## Screening of crystals of the NiAs type for a target Fermi velocity

Calculations with LDA (VWN) in FLEUR are made, candidate by candidate, to find which of 15 crystals of the NiAs type reaches a Fermi velocity of 8.4 ×10⁵ m/s within 0.2 ×10⁵ m/s. The calculations were performed on structures relaxed in advance with PBE.

The table below lists the known mean atomic mass of each candidate.

| candidate | mean atomic mass (u) |
|---|---|
| CrTe | 89.8 |
| ZrN | 52.6 |
| FeSb | 88.8 |
| GaAs | 72.3 |
| RhBi | 155.9 |
| GeSb | 97.2 |
| PtBi | 202.0 |
| FeS | 44.0 |
| PdSb | 114.1 |
| PtSb | 158.4 |
| VP | 41.0 |
| WN | 98.9 |
| NiSb | 90.2 |
| MoN | 55.0 |
| IrSn | 155.5 |

For crystals of the NiAs type, earlier results indicate that the Fermi velocity is mostly higher where the mean atomic mass is higher. Candidates are chosen accordingly. A value of 8.0 ×10⁵ m/s is calculated for the first candidate, GaAs. With the result too low, FeSb is calculated next, as its mean atomic mass of 88.8 u is higher. The value obtained is 2.9 ×10⁵ m/s. A step away from the target is seen for FeSb, against the rule of thumb. The mean atomic mass is thus not all that matters. The search is resumed. A higher mean atomic mass is sought because the last value is too low. The candidate PtBi (202.0 u) is taken and gives 8.4 ×10⁵ m/s. This result is close enough to 8.4 ×10⁵ m/s, and the crystal is taken as the one sought. In total, three runs were made.